Which of these 10 crystals of space group P4/mmm that contain oxygen has a density of 6.43 g/cm³, within 0.07 g/cm³? To answer that, the candidates were calculated one at a time with MACE-MPA-0 in MACE 0.3.16. Before starting, we already had the mean atomic mass for all candidates, given in the following table.

```json
[
  {"candidate": "LiGaO2", "mean atomic mass (u)": 27.17},
  {"candidate": "CaCuO2", "mean atomic mass (u)": 33.91},
  {"candidate": "LaLuTi2O6", "mean atomic mass (u)": 50.56},
  {"candidate": "Ba2YCu3O6", "mean atomic mass (u)": 54.18},
  {"candidate": "LaNbSn2O6", "mean atomic mass (u)": 56.52},
  {"candidate": "LaLuSc2O6", "mean atomic mass (u)": 49.98},
  {"candidate": "Cs2ScTa2O8", "mean atomic mass (u)": 61.59},
  {"candidate": "Ba2Zr3PbO9", "mean atomic mass (u)": 59.97},
  {"candidate": "LiHf2AlO6", "mean atomic mass (u)": 48.69},
  {"candidate": "Nb3SnPb2O9", "mean atomic mass (u)": 63.72}
]
```

Earlier results for crystals of space group P4/mmm that contain oxygen show that those with a higher mean atomic mass mostly have a higher density. That gives a sensible way to choose which candidate to try.

Starting with LaNbSn2O6, the calculated density is 5.73 g/cm³. This is less than the target, which points toward a higher mean atomic mass. Nb3SnPb2O9, with 63.72 u, gives 7.59 g/cm³. The last two results, joined by a straight line, reach the target at a mean atomic mass near 59.23 u. Ba2Zr3PbO9 is the nearest remaining candidate, at 59.97 u, and comes out at 6.53 g/cm³. So the search ends here with no hit. It is worth seeing how that conclusion is reached. The results and the guiding rule together say the wanted crystal should have a mean atomic mass between 56.52 u and 59.97 u, and when I checked the candidates we had not run yet, none of them fell between those values. The closest result was Ba2Zr3PbO9's, at 6.53 g/cm³.